### Screening films that contain sulfur for a crystal with a given ionisation energy

We want to find, among 11 films that contain sulfur, one whose ionisation energy is 6.102 eV to within 0.050 eV. Each candidate is calculated in turn with HISS in the unnamed plane-wave code. The crystal structures had been relaxed beforehand with HSE06. The following table gives the band gap of the candidates, as found in earlier calculations.

```json
[
  {"candidate": "Cd2SeS(110)", "crystal structure": "I-42d", "film": "8.4 Å", "band gap (eV)": 2.807},
  {"candidate": "SrS3(100)", "crystal structure": "Aea2", "film": "16.9 Å", "band gap (eV)": 2.663},
  {"candidate": "Pb7Se2S5(110)", "crystal structure": "C2/m", "film": "8.2 Å", "band gap (eV)": 1.883},
  {"candidate": "ZnAlPS(11-20)", "crystal structure": "R3m", "film": "17.2 Å", "band gap (eV)": 3.002},
  {"candidate": "Cu2SiS3(110)", "crystal structure": "Cmc2_1", "film": "16.3 Å", "band gap (eV)": 2.958},
  {"candidate": "Mg2CdSeS2(100)", "crystal structure": "Cmc2_1", "film": "12.3 Å", "band gap (eV)": 4.017},
  {"candidate": "GaAg2BS4(100)", "crystal structure": "I-4", "film": "11.0 Å", "band gap (eV)": 2.543},
  {"candidate": "Sc2TeS2(010)", "crystal structure": "Immm", "film": "10.1 Å", "band gap (eV)": 2.513},
  {"candidate": "Bi2SO2(001)", "crystal structure": "Pnnm", "film": "5.7 Å", "band gap (eV)": 1.270},
  {"candidate": "CdHg2Se2S(100)", "crystal structure": "Cmc2_1", "film": "19.2 Å", "band gap (eV)": 1.513},
  {"candidate": "InAg2BS4(100)", "crystal structure": "I-4", "film": "13.9 Å", "band gap (eV)": 2.778}
]
```

In earlier results for films that contain sulfur, the band gap and the ionisation energy mostly rise together, those with a larger band gap having a higher ionisation energy. We follow this trend in choosing.

The first candidate is Mg2CdSeS2(100), and its ionisation energy comes out as 7.174 eV. The result is too high. Following the rule of thumb, we pick SrS3(100), which has a smaller band gap of 2.663 eV, and obtain 5.384 eV. Following a straight line through the previous two results leads to a band gap of about 3.206 eV, so the next candidate is ZnAlPS(11-20), at 3.002 eV. It gives 6.634 eV. Joining the two most recent results by a straight line, the target should lie at a band gap of roughly 2.858 eV. We therefore try Cd2SeS(110) (2.807 eV) and obtain 6.756 eV. Here the rule of thumb fails: Cd2SeS(110) lies further from the target, which shows that the band gap is not the only factor. Being above the target, this points to a smaller band gap, so we try InAg2BS4(100) at 2.778 eV. It yields 6.104 eV. It matches the target of 6.102 eV, and the search stops with this crystal.